The question is which strain along [001] under uniaxial stress brings the mean nearest-neighbour distance of TiTa3VC5 (I4mm) to 2.176 Å, within 0.001 Å. Runs with MACE-MPA-0 in MACE are used to find it. Each calculation must use one of the settings 0, +0.75, +1.5 and +2.25 %. Settings outside this list are not available.

A first calculation is made at 0 %. It yields 2.155 Å. The value obtained so far was too low. It is known that stretching a crystal usually moves its atoms apart. The next run therefore used +0.75 %, on the side this points to. It gave 2.166 Å. The last two runs suggest, by a linear estimate, a setting of about +1.43 %. The closest available one is +1.5 %. It gives 2.174 Å. A larger step in the same direction is needed. The run at +2.25 % gives 2.181 Å. The settings +1.5 % and +2.25 % are adjacent in the available range. The target, 2.176 Å, falls between their results. Neither result is within the tolerance, so no setting meets the target. The nearest result comes from +1.5 % and is 2.174 Å. Linear interpolation between the two places the target at about +1.71 %.